In3SbAsP (Imm2), minimum direct gap. Want 0.503 eV, within 0.030 eV. Will scan thickness of a film with (100) faces. PBE calculations in VASP 6.6.1. Crystal structures: relaxed with r2SCAN first. The values here were calculated on those. The available settings are 4.4, 6.5, 8.7 and 10.9 Å. Nothing in between can be run.

First run at 4.4 Å: 1.004 eV. The value from the first run was too high. That run was already at an end of the available settings. So the search moves to the one side left. Next is 6.5 Å, with 0.629 eV.

Closer, still short. Further to 10.9 Å. Result: 0.488 eV. This is within the tolerance of the target. The search ends.

All runs so far, in the order they were made:

| thickness (Å) | minimum direct gap (eV) |
|---|---|
| 4.4 | 1.004 |
| 6.5 | 0.629 |
| 10.9 | 0.488 |